Adjustment of share of S replaced by Se for a prescribed lattice parameter b of LaSO (Cmce)

Sought: the share of S replaced by Se that gives LaSO (Cmce) a lattice parameter b of 5.981 Å, within 0.006 Å. All runs were made with PBEsol in VASP 6.6.1. No settings other than 0, 25, 50, 75 and 100 % were considered in the calculations.

The first run, at 50 %, gives 5.936 Å. As the value is too low and a single run gives no direction, a further run at 25 % is required. It gives 5.900 Å. By a linear estimate from the last two runs, the target lies at about 81 %. The run is made at the nearest available setting, 75 %, and gives 5.966 Å. Continuing in the same direction, a run at 100 % is made, as the last step fell short. It yields 5.997 Å. The closest result, 5.966 Å, was obtained with 75 %, but it lies outside the tolerance, as does the result for the other neighbouring setting. Of the two settings, 75 % and 100 %, neither reaches 5.981 Å, which lies between their results. Linear interpolation gives about 87 %.

In the table below, the runs described above are given in chronological order.

```
share replaced (%)  b (Å)
50                  5.936
25                  5.900
75                  5.966
100                 5.997
```